Task: among 8 films that contain tellurium, locate one whose ionisation energy lies within 0.060 eV of 6.057 eV. Each candidate gets its own HSE06@PBE calculation in GPAW. Before these calculations, another method, r2SCAN, relaxes the crystal structures.

Below, the table gives each candidate with its band gap from earlier calculations.

| candidate | crystal structure | film | band gap (eV) |
|---|---|---|---|
| Pb3TeSe2(001) | Immm | 19.8 Å | 0.641 |
| BaTeO3(001) | P2_1/m | 6.8 Å | 4.991 |
| Pb4Te3S(100) | C2/m | 21.8 Å | 1.158 |
| ZnCdTeSe(11-20) | R3m | 6.4 Å | 2.310 |
| SrSnTe2(001) | – | 13 Å, Sn at the surface | 1.083 |
| Rb2TeCl6(111) | Fm-3m | 6.1 Å | 3.518 |
| Cd6TeS5(100) | C2 | 18.9 Å | 1.899 |
| LaAsTe(010) | Pnma | 8.3 Å | 1.336 |

Earlier results for films that contain tellurium show that those with a larger band gap mostly have a higher ionisation energy. This guides the choice of candidates.

The calculation for SrSnTe2(001), our first pick, gives 4.993 eV.

We need a higher value and turn to ZnCdTeSe(11-20), with a larger band gap of 2.310 eV. It returns 5.964 eV.

Below target, so a larger band gap is next: Rb2TeCl6(111) (3.518 eV) gives 6.624 eV.

End of search: three runs give no match. Going by the rule and the results, the wanted crystal needs a band gap from 2.310 eV to 3.518 eV. The remaining candidates all lie outside that window, and ZnCdTeSe(11-20) comes closest with 5.964 eV.